The question was at which pressure the Poisson's ratio of CsBr (CsCl type) reaches 0.270, to within 0.003. I've tried to answer it with PBEsol calculations in VASP. The set-up only allows runs at 0, 2, 4 and 8 GPa, so I can't check any intermediate values.

I started at 8 GPa, which gave 0.304. The first run used a setting at one end of the range, and its result was too high. That leaves only the settings on one side, so I tried 2 GPa next, which gave 0.270. That falls within the tolerance, so no further runs were needed.